Finding the right biaxial strain in the (001) plane for the mean nearest-neighbour distance of CoSi (P2_13)

We looked for the biaxial strain in the (001) plane that brings the mean nearest-neighbour distance of CoSi (P2_13) to 2.312 Å, with a tolerance of 0.001 Å, using PBE in VASP. Our choice was restricted to the settings we could actually run, which were -1, -0.5, 0, +0.5 and +1 %.

The run at 0 % comes out at 2.316 Å.

So far the value is too high. We know that stretching a crystal usually moves its atoms apart, so the next step was -1 %, which gave 2.308 Å.

Following a straight line through the two latest points, the target should be at roughly -0.50 %. At -0.5 %, the closest setting available, we get 2.312 Å.

We stopped here, since this result is within the tolerance. In total the search took three runs.